The task: find, among 9 crystals of two elements, a crystal whose volume per atom equals 12.63 Å³ to within 0.80 Å³. revM06 calculations in VASP handle one candidate at a time.

Each candidate comes with a known mean atomic mass, listed below.

| candidate | structure | mean atomic mass (u) |
|---|---|---|
| Mg2C | antifluorite | 20.2 |
| HgO | wurtzite | 108.3 |
| HgTe | wurtzite | 164.1 |
| Ga2O3 | R-3c | 37.5 |
| YN | rock salt | 51.5 |
| HgSe | wurtzite | 139.8 |
| HgS | wurtzite | 116.3 |
| Al2O3 | R-3c | 20.4 |
| Ca2C | antifluorite | 30.7 |

To choose candidates, we use a trend from earlier results: among crystals of two elements, a higher mean atomic mass mostly comes with a larger volume per atom. A first calculation for Ca2C yields 20.82 Å³. The value lies above the target, so the next candidate has a lower mean atomic mass: Mg2C at 20.2 u, giving 12.96 Å³. The result satisfies the target 12.63 Å³, so the search ends here. It takes two runs.